For Ga2Tl2Se3S (P3m1), the pressure giving a lattice parameter c of 15.6859 Å, with a tolerance of 0.0200 Å, was searched for. The calculations were carried out at the PBE+D3(BJ) level using GPAW 26.7.0. Calculations can be performed only at the following settings: 0, 0.5, 1 and 1.5 GPa.

At 0 GPa, a value of 16.0454 Å was obtained in the first run. A value that is too high has been obtained up to this point. Since pressure usually shortens the lattice parameters, the setting 0.5 GPa is selected next, and the result is 15.8980 Å.

Drawing a straight line through the last two points yields about 1.22 GPa for the target. The next run was therefore performed at 1 GPa, giving 15.7807 Å. A straight line through the last two runs reaches the target at about 1.40 GPa. The nearest available setting, 1.5 GPa, was used next and gave 15.6816 Å. The tolerance is met, and the search is concluded with four runs in total.